For AlBN2 (P3m1), the biaxial strain in the (0001) plane was sought at which the minimum direct gap equals 4.9 eV, within 0.1 eV. The answer was obtained from r2SCAN calculations in Quantum ESPRESSO. Structural relaxation had been carried out beforehand with PBEsol. The answer has to be looked for among 0, +1.5, +3 and +4.5 %, since runs are possible at these settings only.

A value of 4.5 eV was obtained from the first run, at +4.5 %.

Since the first run already used an extreme setting and its value came out too low, the search could only continue in one direction. The next run was made at +1.5 %, which gave 5.1 eV.

By a linear estimate through the last two runs, about +2.5 % would be needed. At +3 %, the nearest setting available, 4.8 eV was obtained.

The target of 4.9 eV is met within the tolerance, so no further runs were needed.